**Matching a prescribed minimum direct gap within a set of crystals of four elements**

The aim is a minimum direct gap of 2.219 eV (within 0.100 eV) among 12 crystals of four elements. r2SCAN+D3(BJ)-ATM calculations in the unnamed code treat one candidate at a time. Prior to these calculations, the geometries were relaxed using r2SCAN.

The mean atomic mass of each candidate is already known and listed below.

```
candidate,mean atomic mass (u)
ZrHf2SiO8 (R3m),50
Cd3Hg2Se2S3 (R3m),99
NaZr2BiO6 (R3),51
KNa2AsO4 (I-42m),28
CuCSN (P6_3mc),30
Si2GeSnO8 (P1),31
MgCd5SeS5 (P31m),69
Sc2AlInO6 (R3),33
Sr2ZrTiO6 (I4/m),41
ZrHf2GeO8 (R3m),54
Mg2SiGeO6 (C2/m),25
TaNbV2O10 (Pm),38
```

Among crystals of four elements, a higher mean atomic mass has mostly gone with a smaller minimum direct gap in earlier results. The choice of candidates follows this trend.

We begin with CuCSN, obtaining 2.665 eV. Next is TaNbV2O10, whose mean atomic mass of 38 u is higher. Its result is 2.218 eV. The target is met by TaNbV2O10, with 2.218 eV, after two runs.